Searching among crystals that contain tellurium for a wanted band gap

Our goal is a band gap of 0.4 eV, within 0.1 eV, and the candidates are 9 crystals that contain tellurium. Each is calculated separately with RPBE using GPAW 26.7.0. Before these calculations, the crystal structures had been relaxed with a different method, namely r2SCAN.

Each candidate's mean atomic mass, known beforehand, appears in the table that follows.

| candidate | mean atomic mass (u) |
|---|---|
| Sr2CuTeO6 (I4/m) | 46.24 |
| MgCd2TeO6 (Fm-3m) | 47.27 |
| Ba4Ge2Te3Se4S (Pm) | 101.81 |
| Rb2Te (antifluorite) | 99.51 |
| SiGeSnTe6 (Cc) | 109.45 |
| Sn2Te3Se (Pm) | 116.53 |
| Li2Te (antifluorite) | 47.16 |
| Mg4HgTe5 (I-4) | 93.58 |
| Pt2Te3Se (Pm) | 141.99 |

In earlier results for crystals that contain tellurium, a higher mean atomic mass has mostly been accompanied by a smaller band gap. We use this trend to decide which of the candidates to examine.

The first candidate is Sn2Te3Se, and its band gap comes out as 0.0 eV. Because the last value is too low, the next candidate should have a lower mean atomic mass. Ba4Ge2Te3Se4S, at 101.81 u, is chosen and yields 1.2 eV. The linear estimate based on the two most recent results is a mean atomic mass of about 111.62 u. SiGeSnTe6 comes closest among the remaining crystals, at 109.45 u, and gives 0.4 eV. This crystal is therefore the one the search was looking for.